**Finding the biaxial strain in its plane at which HfW2Se3S3 (single layer) reaches a target mean nearest-neighbour distance**

The question addressed here is the biaxial strain in its plane needed for the mean nearest-neighbour distance of HfW2Se3S3 (single layer) to reach 2.4793 Å within 0.0005 Å. It is answered by r2SCAN calculations run in the unnamed plane-wave code. Calculations are available only at 0, +0.5, +1 and +1.5 %.

A first calculation at +0.5 % yields 2.4730 Å. So far the value is too low. It is known that stretching a crystal usually moves its atoms apart. The next run accordingly used +1 % and obtained 2.4762 Å.

From a linear estimate through the last two points, the target lies at about +1.48 %. The next run therefore uses +1.5 % and gives 2.4795 Å. This lies within the tolerance, and the search ends after three runs.

For reference, the runs described above are listed below in the sequence in which they were made.

| strain (%) | mean nearest-neighbour distance (Å) |
|---|---|
| 0.5 | 2.4730 |
| 1 | 2.4762 |
| 1.5 | 2.4795 |